Which strain along [1-100] under uniaxial stress gives AlBP2 (P3m1) a mean nearest-neighbour distance of 2.0838 Å, within 0.0007 Å? This is found by calculation, with PBEsol in ABINIT. The available settings are -3, -1.5, 0, +1.5 and +3 %, and no others.

A first run is made at 0 %. It gives 2.0798 Å.

So far the result is too low. It is known that stretching a crystal usually moves its atoms apart. The search therefore moves to +1.5 %, which gives 2.0819 Å.

A straight line through the last two runs reaches the target at about +2.9 %. The nearest available setting, +3 %, gives 2.0837 Å.

The result is within the tolerance. The search is complete after three runs.